The biaxial strain in the (0001) plane that gives Pb4Te3Se (R-3m) a chosen volume per atom

At which biaxial strain in the (0001) plane does the volume per atom of Pb4Te3Se (R-3m) reach 30.6 Å³? A deviation of 0.1 Å³ is allowed. The runs use LDA in VASP. The settings at which a calculation may be performed are restricted to -2.4, -1.2, 0, +1.2 and +2.4 %.

The first run is at 0 %. It gives 31.3 Å³. So far the result was too high. It is known that stretching a crystal usually gives it more volume. That pointed to −1.2 % as the next setting. The run gave 30.9 Å³.

The last two runs give a straight line. That line hits the target at roughly −2.1 %. So the next run is at −2.4 %. It yields 30.6 Å³. The target is 30.6 Å³, and this is within the tolerance. We stop here.